The task is to find the pressure at which Zn9Cd (Amm2) has a density of 8.157 g/cm³, to within 0.040 g/cm³. The calculations use PBEsol in Quantum ESPRESSO. The choice of settings is limited to 0, 2.5, 5, 7.5 and 10 GPa.

We start at 7.5 GPa and obtain 8.528 g/cm³. The value so far is too high. Since pressure raises the density, the next run uses 5 GPa. It gives 8.350 g/cm³. Fitting a straight line to the last two results puts the target near 2.3 GPa. The run at 2.5 GPa, the nearest setting, gives 8.157 g/cm³. This falls within the tolerance. The search is complete after three runs.